**The elastic constant C44 of crystals of space group P4/mmm that contain carbon: looking for a match**

The task is to find, among 14 crystals of space group P4/mmm that contain carbon, one whose elastic constant C44 equals 179.2 GPa to within 4.0 GPa. Candidates are calculated one after another with PBEsol, using VASP 6.6.1.

Previous calculations have established the formation energy of all the candidates, which are summarised in the table below.

```
candidate  formation energy (eV/atom)
ZrMoC2                        −0.3965
MgAlHC                         0.0977
NbVC2                         −0.5043
HfMoC2                        −0.4617
ZrSiC2                         0.1969
Hf2CN                         −1.5682
HfTaCN                        −1.2773
TiAlC2                        −0.1036
TiMoCN                        −0.7761
HfVCN                         −1.0145
HfTiAsC                       −0.3792
HfCrC2                        −0.2252
HfWC2                         −0.4514
ZrMoCN                        −0.8427
```

Previous results for crystals of space group P4/mmm that contain carbon reveal that the formation energy and the elastic constant C44 tend to move in opposite directions, those with a higher formation energy mostly having a lower elastic constant C44. This helps to narrow the search.

For ZrMoC2, the first crystal examined, the result is 166.5 GPa. The result falls short of the target, and the search turns to a lower formation energy. The choice is NbVC2, at −0.5043 eV/atom, which yields 181.4 GPa. The search is complete: NbVC2 gives 181.4 GPa, close enough to 179.2 GPa. In total, two runs were needed.